Of 9 silicon-doped crystals, which reaches a substitution energy of -0.5 eV (tolerance 0.1 eV)? Each candidate is calculated in turn with SevenNet-l3i5 in SevenNet 0.13.0.

Known change in volume per atom per candidate, taken from previous calculations:

```
candidate  crystal structure                                                                defect  change in volume (%)
Hf2InC              P6_3/mmc                                            Si-doped, cell of 32 atoms                  3.08
Li2Zn2AsP                R3m  Si-doped, +1.2% biaxial strain in the (0001) plane, cell of 24 atoms                  0.63
Ga4SbAsP2               Amm2                                            Si-doped, cell of 32 atoms                 -0.13
LaB5C                   P4mm                                            Si-doped, cell of 28 atoms                  4.36
AlTlF4                I4/mcm                                            Si-doped, cell of 24 atoms                  2.95
Sc2Ge2O7                C2/m                                            Si-doped, cell of 33 atoms                 -1.58
GaFe               CsCl type                                            Si-doped, cell of 32 atoms                 -1.26
GaBO3                   R-3c                                            Si-doped, cell of 40 atoms                  2.82
TiAl6Mo               P4/mmm                                            Si-doped, cell of 32 atoms                 -0.78
```

Guide for the search: in silicon-doped crystals, earlier results pair a larger change in volume per atom mostly with a higher substitution energy.

Starting with Si-doped Li2Zn2AsP, the substitution energy comes out as 1.4 eV. The result is too high. The next candidate is Si-doped GaFe, with a smaller change in volume per atom of -1.26 %. It gives -0.5 eV. This crystal meets the target within tolerance, found after two runs. End of search.